Matching a required effective electron mass within crystals that contain gallium

We calculate the effective electron mass of 15 crystals that contain gallium one by one with RPBE in SIESTA until one lands within 0.010 mₑ of 0.298 mₑ. We relax all structures with PBE before these calculations. The table below lists the band gap of each candidate from earlier calculations.

```
candidate,structure,band gap (eV)
Ga10SbAsP8,Pm,0.52
Al4Ga4As5PN2,Cm,0.52
Al2Ga5N7,R-3m,1.09
GaTlSe2,I4/mcm,0.65
LuAl2GaO6,R3,3.73
AlGaS3,C2/m,1.37
ScGaO3,C2/m,3.45
Al2GaIn3N6,P3m1,0.53
GaInTl2Se4,I-42m,0.79
Al3GaIn2N6,P31m,1.57
Al2GaInO6,R3,3.02
Al2Ga2InSb5,Cm,0.35
Ga3InN4,P3m1,0.72
Ga2In3As2P3,Imm2,0.39
Al3Ga2BN6,P3m1,3.00
```

Earlier results for crystals that contain gallium show that a larger band gap mostly goes with a larger effective electron mass. This guides the choice of the next candidate. First, AlGaS3 yields 0.173 mₑ. Below target. Next comes Al3Ga2BN6, with a larger band gap (3.00 eV), and the result is 0.294 mₑ. That result matches the target within the tolerance, and this crystal is the one the search looks for.